### Screening crystals that contain iodine by their bulk modulus

Which of these 9 crystals that contain iodine has a bulk modulus of 10.60 GPa, within 0.50 GPa? The bulk modulus is calculated for one candidate at a time with PBEsol in Quantum ESPRESSO 7.5.

We have the formation energy for all candidates from earlier calculations. They are listed here.

| candidate | structure | formation energy (eV/atom) |
|---|---|---|
| Na4I3Cl | Pm-3m | -1.485 |
| CsNa3I4 | Pm-3m | -1.387 |
| LiIO3 | P6_3 | -1.084 |
| Li4I3Br | Pm-3m | -1.438 |
| K3LiI4 | Pm-3m | -1.500 |
| CsK3I4 | Pm-3m | -1.626 |
| Cs2IBrO6 | Cm | -0.914 |
| CsPbI3 | cubic perovskite | -1.170 |
| CsRb3I4 | Pm-3m | -1.657 |

Among crystals that contain iodine, a higher formation energy has mostly gone with a higher bulk modulus in earlier results. That guides the choice here.

For Na4I3Cl, the first candidate, the calculation gives 18.11 GPa.

Since the result is too high, we turn to CsK3I4, which has a lower formation energy (-1.626 eV/atom). It gives 11.05 GPa.

That fits the target of 10.60 GPa. The crystal is found after two runs.